Searching crystals that contain boron for a wanted formation energy

We look for a formation energy of 0.648 eV/atom, within 0.040 eV/atom, among 10 crystals that contain boron, calculating one candidate at a time with rev-vdW-DF2 in Quantum ESPRESSO. We already have the mean atomic mass for all of them, as listed below.

| candidate | structure | mean atomic mass (u) |
|---|---|---|
| Al3B3AsN5 | Amm2 | 22 |
| InB5PN5 | P3m1 | 22 |
| GaB7N8 | Imm2 | 16 |
| AlB3As4 | Imm2 | 45 |
| B3PN2 | R32 | 15 |
| GaBAsN | P-6m2 | 42 |
| AuBNCl | P3m1 | 64 |
| GaB4As5 | R3m | 49 |
| B4PN3 | Imm2 | 15 |
| Al3B3AsN5 | P3m1 | 22 |

For crystals that contain boron, earlier results suggest that the formation energy is mostly higher when the mean atomic mass is higher. We let this guide the search.

The first candidate is Al3B3AsN5 (Amm2), with a formation energy of -0.546 eV/atom. Since the value is too low, the next candidate has a higher mean atomic mass: AuBNCl with 64 u, giving 0.638 eV/atom. That is close enough to the target of 0.648 eV/atom, so this crystal is the answer.